Selection of crystals that contain lanthanum by formation energy

Question: which of 15 crystals that contain lanthanum has a formation energy of -2.92 eV/atom, within 0.10 eV/atom? Method: PBE in SIESTA 5.4.2, one candidate per run. Earlier calculations give the volume per atom of each candidate. They are listed below.

| candidate | structure | volume per atom (Å³) |
|---|---|---|
| LaGa2FePt | I-4m2 | 19.44 |
| LaTaPb2O6 | Amm2 | 18.45 |
| LaAlAsP | Pmm2 | 29.12 |
| La4Sc3InO12 | P-1 | 13.83 |
| LaAl3Pd2 | P6/mmm | 18.95 |
| KLaZr2O6 | Pmm2 | 14.46 |
| La2Al2I | P6_3/mmc | 30.04 |
| Ba2LaVO6 | I4/m | 15.53 |
| LaCu5 | P6/mmm | 15.86 |
| SrLaAlO4 | I4mm | 13.02 |
| La2CdS4 | I-42d | 23.58 |
| LaPd2Ge2 | I4/mmm | 20.06 |
| LiLaSi3 | I4mm | 19.02 |
| LaTaPb2O6 | C2/m | 15.98 |
| LiLaHf3PbO9 | P3m1 | 14.28 |

For crystals that contain lanthanum, the volume per atom and the formation energy mostly rise together. Earlier results show this. The choice of the next candidate follows it.

The search starts with LaAl3Pd2. The result is -0.83 eV/atom. The result is above the target. The next candidate should have a smaller volume per atom. SrLaAlO4, at 13.02 Å³, gives -3.21 eV/atom. Linear estimate from the last two results: volume per atom of about 13.74 Å³. Nearest remaining candidate: La4Sc3InO12, at 13.83 Å³. Result: -3.42 eV/atom. The result for La4Sc3InO12 moved away from the target, against the rule of thumb. The volume per atom is not all that counts. With the result below the target, we try LaCu5, whose volume per atom of 15.86 Å³ is larger. Its result is -0.14 eV/atom. The last two points, joined by a straight line, reach the target near a volume per atom of 14.14 Å³. LiLaHf3PbO9 is the nearest candidate left (14.28 Å³). It gives -3.00 eV/atom. This crystal is the match. The search took five runs.